The goal is a change in volume per atom of 0.94 %, within 0.10 %, among 16 cadmium-doped crystals that contain oxygen. The candidates are calculated one by one with PET-OMat-S+D3(BJ) in UPET 0.3.1.

We start from the distance to the site's neighbours of each candidate, which earlier calculations provide, as shown in the following table.

```
candidate   crystal structure                      defect  mean distance to neighbours (Å)
Al3InO6                    R3  Cd-doped, cell of 40 atoms                            2.295
InBrO                    Pmmn  Cd-doped, cell of 24 atoms                            2.360
NbInO4                   P2/c  Cd-doped, cell of 24 atoms                            2.283
ZnSn2O3                P2_1/m  Cd-doped, cell of 24 atoms                            2.304
Bi2BrClO2                P4mm  Cd-doped, cell of 24 atoms                            2.374
Na3AgO                  Pm-3m  Cd-doped, cell of 35 atoms                            3.331
In2O3                    R-3c  Cd-doped, cell of 30 atoms                            2.324
InAgO2                   R-3m  Cd-doped, cell of 28 atoms                            2.299
MgGaInO4                  R3m  Cd-doped, cell of 28 atoms                            2.302
NaFeO2                   C2/m  Cd-doped, cell of 32 atoms                            2.263
Al3GaO6                    R3  Cd-doped, cell of 40 atoms                            2.245
InCuO2               P6_3/mmc  Cd-doped, cell of 32 atoms                            2.293
AlInO3                    R3c  Cd-doped, cell of 40 atoms                            2.338
Al2Ga2GeO8               C2/m  Cd-doped, cell of 26 atoms                            2.210
ZrO2                   P2_1/c  Cd-doped, cell of 24 atoms                            2.301
AlIn3O6                    R3  Cd-doped, cell of 40 atoms                            2.338
```

The choice is guided by a pattern seen in earlier results for cadmium-doped crystals that contain oxygen: a larger distance to the site's neighbours mostly comes with a smaller change in volume per atom.

The search begins with Cd-doped AlIn3O6, at 0.43 %.

Because the result is too low, we choose Cd-doped Al3GaO6 next, whose distance to the site's neighbours of 2.245 Å is smaller. Its value is 2.83 %.

The linear estimate from the last two results is a distance to the site's neighbours of about 2.318 Å, so we take Cd-doped In2O3, whose distance to the site's neighbours of 2.324 Å is nearest among those left. It gives 0.99 %.

This crystal therefore fulfils the search, which ends after three runs.